The aim is to find the biaxial strain in the (0001) plane at which Co3RuSi3Ge (R3) attains a volume per atom of 12.002 Å³ (tolerance 0.020 Å³). Calculations with PET-OMat-S in UPET 0.3.1 are used to answer this. The runs were restricted to -1.5, -0.75, 0, +0.75 and +1.5 %, and no other settings can be evaluated.

The first run, at 0 %, gives 11.888 Å³. At this stage the result is too low. It is known that stretching a crystal usually gives it more volume. The search therefore moves to +1.5 %, where the value is 12.111 Å³.

From the last two runs, a linear estimate puts the target at approximately +0.77 %. The nearest setting that can be used is +0.75 %, which gives 11.999 Å³. With this result inside the tolerance, the search stops.